Identification of a crystal with a given transverse speed of sound from among crystals of two elements

Among 15 crystals of two elements, one is sought whose transverse speed of sound equals 1.98 km/s within 0.10 km/s. The candidates are calculated one after the other with PET-OMAD-S in UPET.

The table below lists the mean nearest-neighbour distance of each candidate, as obtained in earlier calculations.

```
candidate             mean nearest-neighbour distance (Å)
In2Cd (antifluorite)                                 2.96
PbTe (rock salt)                                     3.22
SiS2 (Cc)                                            2.14
MgTl (CsCl type)                                     3.13
NbCu (P4/mmm)                                        2.74
VCr (CsCl type)                                      2.49
Li3Al2 (R-3m)                                        2.71
V2Al (I4/mmm)                                        2.55
NbMo2 (CdI2 type)                                    2.73
SnO2 (I4_1/amd)                                      2.06
Ti3Hg (Cu3Au type)                                   2.88
K2Te (antifluorite)                                  3.50
Ga2Ru (Fddd)                                         2.55
IrRu3 (Cu3Au type)                                   2.67
TiB2 (P6/mmm)                                        1.95
```

The choice is guided by earlier results for crystals of two elements: where the mean nearest-neighbour distance is larger, the transverse speed of sound mostly takes a smaller value. The search begins with VCr. Its transverse speed of sound is calculated to be 2.26 km/s. The result lies above the target. The next choice is therefore Ga2Ru, whose mean nearest-neighbour distance of 2.55 Å is larger. Its result is 2.95 km/s. Against the rule of thumb, the result for Ga2Ru lies further from the target. Evidently the mean nearest-neighbour distance does not account for everything, and the search goes on. Since the value is too high, a candidate with a larger mean nearest-neighbour distance is chosen, namely NbCu (2.74 Å). The calculation gives 2.45 km/s. As the value exceeds the target, the next candidate should have a larger mean nearest-neighbour distance. This is Ti3Hg, at 2.88 Å, which gives 2.04 km/s. This crystal therefore satisfies the condition, and the search ends after four runs.